We want the share of Pd replaced by Pt at which the lattice parameter a of Pd (fcc) reaches 3.953 Å, within 0.001 Å, and we find it with PBE calculations in GPAW. Here the calculations cover 0, 25, 50, 75 and 100 % and no other settings.

The first run, at 75 %, gives 3.960 Å. That is too high, and one run doesn't tell us which way to go, so we try 50 % next, which gives 3.953 Å. Close enough: the result sits within the tolerance, so the search ends here.